The candidates are 13 crystals that contain magnesium, and the target is a maximum zone-centre phonon frequency without LO shift of 574 cm⁻¹, within 30 cm⁻¹. Calculations with MACE-MPA-0 in MACE treat them one at a time.

The following table collects the mean nearest-neighbour distance of each candidate from earlier calculations.

```
candidate,structure,mean nearest-neighbour distance (Å)
Mg2SiSnN4,I-4,1.902
Mg2ZnCdTe4,Pm,2.766
Mg2MoSiO7,Cm,1.779
MgNb2,P6_3/mmc,2.767
Mg2ZrSiO6,R3,1.899
Mg3Zr2O7,I4/mmm,2.076
Sr2MgReSe6,Fm-3m,2.725
Mg6TeSe4S,P3m1,2.588
Mg3Sn2As2O2,I4/mmm,2.466
Mg2ZrTiO6,I4/m,2.029
MgZn2CdTe4,Cm,2.732
CaMg4Sc,F-43m,3.182
MgAl2,cubic Laves,2.865
```

For crystals that contain magnesium, earlier results link a larger mean nearest-neighbour distance with a lower maximum zone-centre phonon frequency without LO shift in most cases, which indicates where to look next.

1. First, Sr2MgReSe6 is calculated, giving a maximum zone-centre phonon frequency without LO shift of 255 cm⁻¹.
2. The value is too low, which points to a smaller mean nearest-neighbour distance. The next candidate, Mg3Zr2O7 at 2.076 Å, gives 842 cm⁻¹.
3. Following a straight line through the two latest results, the target lies at a mean nearest-neighbour distance near 2.372 Å, so Mg3Sn2As2O2 (2.466 Å), the nearest remaining candidate, is tried and gives 445 cm⁻¹.

At this point the search is closed without a result. Its guiding rule and the values obtained so far require mean nearest-neighbour distance between 2.076 Å and 2.466 Å. The untried candidates all lie outside this window. The nearest computed value was Mg3Sn2As2O2's, at 445 cm⁻¹.